## Determination of the pressure at which H15C7N2ClO4 (P1) attains a specified minimum direct gap

The task is to find the pressure at which H15C7N2ClO4 (P1) has a minimum direct gap of 6.31 eV, to within 0.01 eV. The answer is sought through HSE06+D3(BJ) calculations in VASP. Structural relaxation had been carried out earlier with rVV10. The settings open to calculation are restricted to 0, 1, 2, 3 and 4 GPa.

A first run at 0 GPa gives 6.19 eV. The search began at the end of the range. That first value was too low. So the remaining settings all lie on one side. Next comes 2 GPa, which gives 6.28 eV.

From the last two runs, a linear estimate puts the target at about 2.7 GPa. At 3 GPa, the nearest setting to this, the result is 6.31 eV. This falls within the tolerance of the target, so the search ends.

All runs are summarised in the table below, in chronological order.

| pressure (GPa) | minimum direct gap (eV) |
|---|---|
| 0 | 6.19 |
| 2 | 6.28 |
| 3 | 6.31 |